## Density of HfW2MoN4 (P-3m1) as a function of biaxial strain in the (11-20) plane

The target is a density of 13.77 g/cm³ ± 0.04 g/cm³ for HfW2MoN4 (P-3m1). The required biaxial strain in the (11-20) plane is found from PET-MAD-S 1.6 runs in UPET. The accessible settings are restricted to -1.2, 0, +1.2 and +2.4 %.

The run at +1.2 % returns 13.70 g/cm³. The value is too low. Since stretching a crystal usually lowers its density, the next setting is 0 %, which gives 13.89 g/cm³. No available setting reaches the target of 13.77 g/cm³ within tolerance. The results for the neighbours 0 % and +1.2 % lie on either side, with +1.2 % closest at 13.70 g/cm³. A straight line between them meets the target at about +0.8 %.